At which share of Na replaced by Li does the lattice parameter b of Na4AgBr2Cl3 (Immm) come to 5.52 Å, within 0.02 Å? Calculations with PBEsol, carried out in VASP, are used to answer this. A run may be performed at each of the settings 0, 25, 50, 75 and 100 %, but at no other setting.

Starting at 100 %, the calculation gives 5.32 Å.

The first run, at the extreme setting, gave a value that was too low, which leaves only one direction open. The run at 50 % comes next and yields 5.56 Å.

Since the results at 50 % and 100 % enclose the target, 75 % is chosen next, between the two. The result is 5.51 Å.

This is within the tolerance, and the search ends here.

If interpolated between the runs, the setting for exactly 5.52 Å is about 70.0 %.